# Choosing the strain along [010] under uniaxial stress that gives LuSbAs (C2) a target density

The task: find the strain along [010] under uniaxial stress at which LuSbAs (C2) has a density of 8.66 g/cm³, give or take 0.02 g/cm³. Each trial is a PET-OMat-S calculation run in UPET. The available settings are limited to -3, -1.5, 0, +1.5 and +3 %.

We start at 0 %. The result is 8.54 g/cm³. With the result too low, we use a piece of physics: stretching a crystal usually lowers its density. That puts the next setting at -3 %, and the calculation gives 8.69 g/cm³. With the target between the values at -3 % and 0 %, we choose -1.5 % next. This gives 8.61 g/cm³. The search ends without a match. The target of 8.66 g/cm³ falls between -3 % and -1.5 %, two neighbouring settings, and neither is close enough. The better of them is -3 %, at 8.69 g/cm³. A straight line between their results crosses the target at about -2.4 %.